Among 10 films that contain magnesium, one with a net spin moment per atom of 0.79 μB (tolerance 0.03 μB) is sought. Each candidate is calculated in turn at the PBEsol level in the unnamed plane-wave code.

Values of density of states near the Fermi level for each candidate, from earlier calculations, are listed below.

| candidate | crystal structure | film | DOS within 0.2 eV of the Fermi level (states/eV per atom) |
|---|---|---|---|
| Mg3CuO4(110) | – | 12 Å, Cu at the surface | 0.37 |
| Mg3Fe3Br2F10(100) | – | 10 Å, Br at the surface | 0.58 |
| TmMg3(111) | Cu3Au type | 5.4 Å | 3.12 |
| MgZnCuO3(11-20) | P3m1 | 9.6 Å | 0.45 |
| Mg5Ni2O7(110) | – | 10 Å, Ni at the surface | 0.31 |
| Mg9Zn4Cu2O15(100) | – | 13 Å, Cu at the surface | 0.31 |
| MgMnMo2N4(11-20) | P-3m1 | 5.7 Å | 0.57 |
| Mg3CoO4(110) | – | 12 Å, Co at the surface | 0.33 |
| MgMnGe(100) | P4/nmm | 5.7 Å | 0.69 |
| MgCo2(10-10) | P6_3/mmc | 8.2 Å | 1.01 |

Among films that contain magnesium, a higher density of states near the Fermi level has mostly been found together with a larger net spin moment per atom in earlier results. This trend is used to select candidates.

The search starts with Mg3CuO4(110), which gives 0.09 μB. Too low. Moving to a higher density of states near the Fermi level, the next run is MgCo2(10-10) (density of states near the Fermi level 1.01 states/eV per atom), with a result of 0.95 μB. From a straight line through the two most recent results, the target lies at a density of states near the Fermi level of about 0.89 states/eV per atom. The next run is therefore MgMnGe(100) (density of states near the Fermi level 0.69 states/eV per atom), giving 0.80 μB. With this result the target of 0.79 μB is met. This is the crystal sought.